At which pressure does LaOs4As12 (Im-3) have a density of 9.810 g/cm³, to within 0.030 g/cm³? Calculations with r2SCAN in VASP 6.6.1 are used to answer this. For now, the runs are limited to the settings 0, 3, 6 and 9 GPa.

The search begins at 3 GPa, which gives 9.652 g/cm³. The value so far is too low. Because pressure raises the density, the next run uses 6 GPa, which gives 9.828 g/cm³.

With this result inside the tolerance, no further runs are needed. An interpolation between the runs gives about 5.69 GPa for exactly 9.810 g/cm³.